## Finding a match for a given mean nearest-neighbour distance in crystals of three elements

Search among 11 crystals of three elements for a mean nearest-neighbour distance of 2.5828 Å, tolerance 0.0600 Å. Method: PBE+SOC in the unnamed plane-wave code, one candidate per run.

For every candidate, the mean atomic mass is known in advance. It is given below.

| candidate | structure | mean atomic mass (u) |
|---|---|---|
| LiNbO2 | P6_3/mmc | 33 |
| CsSnF3 | cubic perovskite | 62 |
| Si3GeC2 | P3m1 | 30 |
| LiY6Ag | P-6m2 | 81 |
| NaCuCl2 | P3m1 | 39 |
| NaCuTe | P4/nmm | 71 |
| Zn2SeS | P3m1 | 60 |
| ZrSiC2 | P6_3mc | 36 |
| CaY6Ag | P-6m2 | 85 |
| TaMo2N3 | P6_3/mmc | 69 |
| Cd2SeS | P3m1 | 84 |

Earlier results on crystals of three elements are used here. In that group, the mean nearest-neighbour distance is mostly larger where the mean atomic mass is higher. The first run is on CaY6Ag. It gives 3.4817 Å. Too high. We choose NaCuCl2, with a lower mean atomic mass of 39 u. It gives 2.4279 Å. Too low. Next is a crystal with a higher mean atomic mass: Zn2SeS, at 60 u. It gives 2.3901 Å. For Zn2SeS the result moved away from the target. The mean atomic mass is a rough guide only. We continue. I need a higher value, so I go to a crystal with a higher mean atomic mass. For TaMo2N3, with 69 u, I get 2.1925 Å. The result for TaMo2N3 moved away from the target, against the rule of thumb. The mean atomic mass does not decide alone. The search continues. With the result too low, the search moved to a higher mean atomic mass: Cd2SeS (84 u), which gave 2.5968 Å. This is the crystal that was looked for. The search ends after five runs.